## Solution: tuning the density of Al2Ga2As3P (P-4m2) through the biaxial strain in the (001) plane

I want the biaxial strain in the (001) plane at which Al2Ga2As3P (P-4m2) has a density of 4.234 g/cm³, to within 0.004 g/cm³. To find it, I run PBEsol calculations in the unnamed code. Runs are only possible at -1, -0.5, 0, +0.5 and +1 %.

The first run, at 0 %, gives 4.215 g/cm³. -1 % is the next setting I try, because the value is too low and stretching a crystal usually lowers its density. It yields 4.259 g/cm³. From the last two points, a straight line gives roughly -0.43 %. The closest setting I can use is -0.5 %, and it gives 4.236 g/cm³. I am now within the tolerance of the target and stop after three runs.